Task: find which of 13 crystals that contain silicon has a density of 5.2 g/cm³, within 0.3 g/cm³. The density is calculated for one candidate at a time with PBEsol in VASP. For guidance, the mean atomic mass of each candidate is known and tabulated here.

<table>
<tr><th>candidate</th><th>mean atomic mass (u)</th></tr>
<tr><td>Zn3Al2Si3N8 (Pm)</td><td>27.9</td></tr>
<tr><td>ZnFe2Co4Si (P4/nmm)</td><td>55.1</td></tr>
<tr><td>La2Ru6Si3Ge (P-6m2)</td><td>86.8</td></tr>
<tr><td>Hf2CoNi3Si4 (C222)</td><td>70.4</td></tr>
<tr><td>W3Si2Ge4 (Fmm2)</td><td>99.8</td></tr>
<tr><td>IrRuSi2 (P2_1)</td><td>87.4</td></tr>
<tr><td>PrZn3Si2 (P6/mmm)</td><td>65.5</td></tr>
<tr><td>Co2PtRu2Si10 (R3m)</td><td>53.1</td></tr>
<tr><td>Ta3Si5 (P4/mmm)</td><td>85.4</td></tr>
<tr><td>SrTiRu6Si4 (P6/mmm)</td><td>71.2</td></tr>
<tr><td>Si8GeSn3 (P31m)</td><td>54.5</td></tr>
<tr><td>LuNi2Si2 (I4/mmm)</td><td>69.7</td></tr>
<tr><td>Si4Ge2PbC3 (P3m1)</td><td>50.1</td></tr>
</table>

For crystals that contain silicon, earlier results link a higher mean atomic mass to a mostly higher density. The next candidate is chosen on that basis.

Starting with La2Ru6Si3Ge, the calculated density is 8.7 g/cm³. Above target. The next candidate, ZnFe2Co4Si, has a lower mean atomic mass of 55.1 u and returns 8.4 g/cm³. Since the result is above target, Zn3Al2Si3N8 is chosen for its lower mean atomic mass of 27.9 u. It gives 4.5 g/cm³. Below target. The next candidate, Si4Ge2PbC3, has a higher mean atomic mass of 50.1 u and returns 5.6 g/cm³. Status after four runs: no crystal found. The results and the search rule place the mean atomic mass of the wanted crystal between 27.9 u and 50.1 u, and no remaining candidate has a mean atomic mass there. Closest so far: Si4Ge2PbC3, with 5.6 g/cm³.